MnFe2Ni5Pd4 (Pmm2): the biaxial strain in the (001) plane is sought at which the volume per atom equals 12.903 Å³ within 0.030 Å³. Runs use PET-OMat-S in UPET. Runs are available only at -2, -1, 0, +1 and +2 %.

At 0 % the result is 12.791 Å³. Current result: too low. Because stretching a crystal usually gives it more volume, the search moves to +2 %. Result: 13.005 Å³. From a straight line through the two latest results, the target is expected near +1.0 %. At +1 %, the nearest setting available, the result is 12.903 Å³. This meets the target of 12.903 Å³ within tolerance, so no further runs are needed.